Finding the strain along [0001] under uniaxial stress at which TaNbN2 (P-6) reaches a target volume per atom

At what strain along [0001] under uniaxial stress is the volume per atom of TaNbN2 (P-6) 11.48 Å³, to within 0.01 Å³? We find out with PET-OMAD-S calculations in UPET. Runs are possible only at 0, +1, +2 and +3 %.

The first try uses +2 % and yields 11.42 Å³. The current result is too low. It is known that stretching a crystal usually gives it more volume. This points to +3 %, which gives 11.48 Å³. This meets the target of 11.48 Å³ within the tolerance, and the search stops.